Adjustment of biaxial strain in the (110) plane for a prescribed band gap of SiO2 (I-4)

Calculations with PBE in CP2K were used to determine the biaxial strain in the (110) plane at which the band gap of SiO2 (I-4) reaches 5.571 eV, within 0.010 eV. No settings other than -1.5, -0.75, 0, +0.75 and +1.5 % were considered in the calculations.

At +1.5 %, the first run yields 5.518 eV.

A value that was too low was obtained in the first run, which used one of the two extreme settings. The remaining candidates all lay on one side, and +0.75 % was taken next. The result was 5.571 eV.

The deviation from the target is within the tolerance. The search was therefore closed.